The question here is at which biaxial strain in the (11-20) plane the volume per atom of SiO2 (P6_3/mmc) reaches 16.98 Å³, within 0.03 Å³. We answer it with calculations using PET-OMAD-S in UPET. Calculations are available only at the following settings: -3, -2, -1 and 0 %.

We start at 0 %, which gives 17.14 Å³.

We know that stretching a crystal usually gives it more volume. With the value too high, the next run uses -2 % and gives 16.80 Å³.

From a linear estimate based on the last two runs, the target should lie at about -0.9 %. Running at -1 %, the closest available setting, gives 16.96 Å³.

Since this is within the tolerance, the search is complete.

The following table gathers the runs discussed above and keeps the order in which they were made.

| strain (%) | volume per atom (Å³) |
|---|---|
| 0 | 17.14 |
| -2 | 16.80 |
| -1 | 16.96 |